The aim is to find the pressure at which Zn3SO2 (Imm2) has a mean nearest-neighbour distance of 2.00 Å, within 0.01 Å. Each run is a PBE calculation in GPAW 26.7.0. The choice of setting is restricted to 0, 3, 6 and 12 GPa.

The first run, at 0 GPa, gives 2.06 Å. The current value is too high. Since pressure usually brings the atoms closer together, the next run uses 6 GPa, which gives 2.03 Å. From the last two runs, a linear estimate gives roughly 12.0 GPa. The closest setting that can be used is 12 GPa. It yields 2.00 Å. This matches the target within tolerance. Three runs in total.